**Searching crystals that contain silicon for a set minimum direct gap**

Among 13 crystals that contain silicon, the aim was a minimum direct gap of 5.5 eV to within 0.2 eV. Each candidate was calculated in turn with PBE0 in the unnamed plane-wave code. The geometries used here came from an earlier relaxation with PBEsol.

Below is the mean atomic mass of each candidate, which was known before the search.

| candidate | mean atomic mass (u) |
|---|---|
| SiGeO4 (I4_1md) | 27 |
| SiGeO4 (C2) | 27 |
| HfSiO4 (P2_1) | 45 |
| Sc2GaInSiO8 (Cm) | 33 |
| Si2Sn (I4_1/amd) | 58 |
| ZnSiN2 (R3m) | 30 |
| SiGeO4 (C222_1) | 27 |
| HfSiO4 (C2) | 45 |
| SiO2 (P4_12_12) | 20 |
| Si3Ge3N8 (Pm) | 30 |
| Ti2Pt2SiGe (R3m) | 98 |
| Si2SnC3 (Imm2) | 35 |
| Si2GeO6 (C222) | 25 |

The choice was guided by earlier results for crystals that contain silicon: a higher mean atomic mass mostly went with a smaller minimum direct gap.

The search began with Ti2Pt2SiGe, at 2.7 eV.

Since the result was too low, we chose Si2Sn, with a lower mean atomic mass of 58 u. It gave 1.3 eV.

The step to Si2Sn led away from the target, against expectation, so the mean atomic mass did not tell the whole story. The search continued. To bring the value up, we picked SiO2, with a lower mean atomic mass of 20 u, and obtained 8.1 eV.

From a straight line through the two latest results, the target lay near a mean atomic mass of 35 u. We took Si2SnC3, at 35 u, and obtained 2.7 eV.

To bring the value up, we picked Si2GeO6, with a lower mean atomic mass of 25 u, and obtained 7.4 eV.

The result was above the target, so Sc2GaInSiO8 came next, at a higher mean atomic mass of 33 u. It gave 5.7 eV.

That matched the target of 5.5 eV, so the search stopped after six runs.